### Finding which of the crystals that contain phosphorus reach a wanted mean nearest-neighbour distance

Here 10 crystals that contain phosphorus are screened for a mean nearest-neighbour distance of 1.9560 Å, within 0.0200 Å. The mean nearest-neighbour distance of each candidate is computed separately with PBE+D3(BJ) in VASP 6.6.1. The following table lists the mean atomic mass, which is known for every candidate.

| candidate | mean atomic mass (u) |
|---|---|
| V2AsPS6 (Cm) | 40.01 |
| BiP (zinc blende) | 119.98 |
| NbPCl (P-6m2) | 53.11 |
| GaB5PN5 (Amm2) | 18.73 |
| AlAgPCl (R3m) | 50.32 |
| TaMoP2Cl2 (P-6m2) | 68.29 |
| Al2PN (R3m) | 24.74 |
| GaSbP2 (P3m1) | 63.36 |
| BP (zinc blende) | 20.89 |
| TaPbPCl (P3m1) | 113.64 |

For crystals that contain phosphorus, earlier results link mean atomic mass and mean nearest-neighbour distance. Those with a higher mean atomic mass mostly have a larger mean nearest-neighbour distance. This relation guides the choice. Beginning with TaMoP2Cl2, the calculated mean nearest-neighbour distance is 2.4897 Å. The result is above the target. The next candidate, GaB5PN5, has a lower mean atomic mass of 18.73 u and gives 1.5042 Å. A straight line through the last two points indicates a mean atomic mass of about 41.45 u, and V2AsPS6, whose mean atomic mass of 40.01 u is the nearest among the rest, returns 2.2265 Å. Line through the last two results: mean atomic mass ≈ 32.04 u. Nearest candidate left is Al2PN at 24.74 u. It gives 2.0242 Å. A straight line through the last two results puts the target at a mean atomic mass of about 19.59 u. Of the crystals left, BP comes nearest (20.89 u) and gives 1.9509 Å. The result meets the target of 1.9560 Å within the tolerance. This crystal is the one sought, and the search ends after five runs.